Among 10 single layers that contain chlorine, which one has a minimum direct gap of 0.637 eV, to within 0.070 eV? Each candidate is calculated in turn with PBE+D3(BJ), using the unnamed plane-wave code.

The table below lists the mean nearest-neighbour distance of every candidate, taken from earlier calculations.

\begin{tabular}{lr}
\hline
candidate & mean nearest-neighbour distance (Å) \\
\hline
LuYCl6 & 2.604 \\
LuTlAsCl & 2.819 \\
Zn2NCl & 2.052 \\
Ti2BrN2Cl & 2.175 \\
PdPtCl4 & 2.313 \\
Cu2WP2Cl2 & 2.275 \\
TiAsCl & 2.508 \\
Ti4BrN4Cl3 & 2.161 \\
Re3Se4Cl & 2.479 \\
Zr2TiSnN4Cl4 & 2.202 \\
\hline
\end{tabular}

To guide the choice, we rely on earlier results for single layers that contain chlorine: where the mean nearest-neighbour distance is larger, the minimum direct gap is mostly larger as well.

The search begins with LuYCl6, for which the result is 5.077 eV. Too high. A smaller mean nearest-neighbour distance should help, so Ti4BrN4Cl3 is next, with a mean nearest-neighbour distance of 2.161 Å. It gives 0.608 eV. That is within the tolerance, so the search ends here after two runs.